At what biaxial strain in the (100) plane does the volume per atom of KNaHf4Bi2O12 (Pmm2) come to 13.975 Å³, within 0.020 Å³? The runs below, done with PBEsol in VASP 6.6.1, answer this. I should say that runs are possible at -1, -0.5, 0, +0.5 and +1 % and at nothing in between.

I started at 0 %, which gave 13.850 Å³. The value so far is too low. Since stretching a crystal usually gives it more volume, the next setting belongs on the side that corrects this, so I tried +0.5 %, which gives 13.932 Å³. The result moved towards the target but didn't reach it, so I went on to +1 %, which gave 14.016 Å³. The closest result comes from +1 %, at 14.016 Å³, and it still lies outside the tolerance. The target of 13.975 Å³ sits between the results for +0.5 % and +1 %, two neighbouring settings, and a straight line between those results would reach it at about +0.76 %.